Screening crystals that contain mercury for a target formation energy

Calculations with PET-OMAD-S+D3(BJ) in UPET 0.3.1, done for one candidate at a time, are used to find which of 12 crystals that contain mercury has a formation energy of -0.144 eV/atom, within 0.030 eV/atom. Known values of mean nearest-neighbour distance, from earlier calculations, are collected in the table below for all candidates.

| candidate | structure | mean nearest-neighbour distance (Å) |
|---|---|---|
| Cu2HgSnSe4 | I-42m | 2.42 |
| ZnHgS2 | P3m1 | 2.35 |
| Zn3CdHg2Te3Se3 | P31m | 2.55 |
| ZnHgSe2 | P3m1 | 2.49 |
| MgBeHgS3 | P3m1 | 2.25 |
| Zn2CdHg2Te5 | Imm2 | 2.69 |
| Hg5Te3Se2 | I-4m2 | 2.70 |
| ZnCdHgS3 | Imm2 | 2.41 |
| Mg2Cd3Hg3S8 | P222 | 2.45 |
| ZnHg2Te3 | Imm2 | 2.66 |
| Hg3Te2Se | P3m1 | 2.71 |
| Hg5Te2Se2S | R3m | 2.64 |

Since earlier results for crystals that contain mercury show a higher formation energy mostly where the mean nearest-neighbour distance is larger, the candidates are chosen with this in mind.

The search begins with Hg3Te2Se, which gives -0.059 eV/atom. With the value above the target, ZnHg2Te3 is tried next for its smaller mean nearest-neighbour distance of 2.66 Å. The result is -0.128 eV/atom. This is the crystal that was looked for, and the search ends here.